# A search over crystals that contain scandium for a given longitudinal speed of sound

We search 10 crystals that contain scandium for one whose longitudinal speed of sound equals 5.12 km/s within 0.20 km/s. Each candidate requires a calculation with MACE-MPA-0, carried out in MACE 0.3.16.

For all candidates, the mean atomic mass is known in advance:

| candidate | structure | mean atomic mass (u) |
|---|---|---|
| ScAlBi2O6 | C2/m | 58.59 |
| ScAlIn2N4 | R3m | 44.70 |
| Sr2ScRuO6 | Fm-3m | 41.73 |
| Sc2FeGe2Sn4 | I4/mmm | 85.10 |
| ScFePd | Imma | 69.07 |
| Sc4GaInN6 | Pm | 37.37 |
| KScHf2O6 | C2/m | 53.70 |
| Sc2Si2O7 | C2/m | 23.46 |
| CsScWMoO8 | P3m1 | 48.80 |
| MgScGaO4 | Imma | 29.00 |

The choice is guided by earlier results for crystals that contain scandium, which show that those with a higher mean atomic mass mostly have a lower longitudinal speed of sound.

1. For ScFePd, taken first, the result is 4.61 km/s.
2. The value is below the target, which points to a lower mean atomic mass. Accordingly, ScAlBi2O6 (mean atomic mass 58.59 u) is calculated and gives 5.26 km/s.

With this value the target of 5.12 km/s is met within the tolerance, and this crystal is taken as the one sought.